A formation energy of -1.61 eV/atom, within 0.09 eV/atom, is sought among 9 crystals that contain strontium. The formation energy of each candidate is obtained separately from a PBEsol calculation in Quantum ESPRESSO 7.5.

For each candidate the volume per atom is already known from earlier calculations, and these values are collected in the following table.

```
candidate,structure,volume per atom (Å³)
SrLa2FeO6,R-3,13.591
BaSrNb2O6,P4/mmm,13.268
SrTiZnNi2,Amm2,17.700
SrMgO4,I422,11.462
SrAl2B2Se7,R32,30.633
SrCa2Sb2,P-3m1,35.036
Ba2SrAl3Ge3H3,R3,20.078
SrPd5,P6/mmm,18.115
Sr2VCoO6,P4/mmm,10.919
```

Earlier results for crystals that contain strontium point to a tendency for the formation energy to be higher when the volume per atom is larger, and the search makes use of this.

1. First to be calculated is Ba2SrAl3Ge3H3, which comes out at -0.56 eV/atom.
2. Since the result lies above the target, the next candidate should have a smaller volume per atom. The crystal SrMgO4, with 11.462 Å³, gives -1.56 eV/atom.

The result lies within the allowed deviation from the target, and this crystal ends the search.